At which share of Ge replaced by B does the density of states near the Fermi level of Ge (diamond) reach 0.11 states/eV per atom, within 0.01 states/eV per atom? PBEsol calculations in GPAW answer this. The set of possible settings consists of 0, 3.12, 6.25 and 12.5 % and nothing in between.

A first run at 12.5 % returns 0.28 states/eV per atom. We start at the end of the available settings, and the value comes out too high. The remaining settings all lie on one side, so we take 3.12 % next and find 0.11 states/eV per atom. That is close enough to the target 0.11 states/eV per atom, and the search ends. It takes two runs in total.